**Finding the biaxial strain in the (11-20) plane that gives K4HgP2 (R-3m) a chosen mean nearest-neighbour distance**

Our target is a mean nearest-neighbour distance of 2.9197 Å for K4HgP2 (R-3m), within 0.0010 Å. We vary the biaxial strain in the (11-20) plane and calculate each setting with r2SCAN in VASP 6.6.1. We restrict the search to -0.5, 0, +0.5 and +1 %, since these are the only settings at which a run is possible.

We begin at 0 %, which gives 2.9127 Å. The last value is too low, and stretching a crystal usually moves its atoms apart. So we step to +1 %, where the calculation returns 2.9264 Å. A straight line through the last two runs reaches the target at about +0.51 %. The nearest available setting is +0.5 %, which gives 2.9194 Å. That value lies close enough to the target, 2.9197 Å, and we stop after three runs.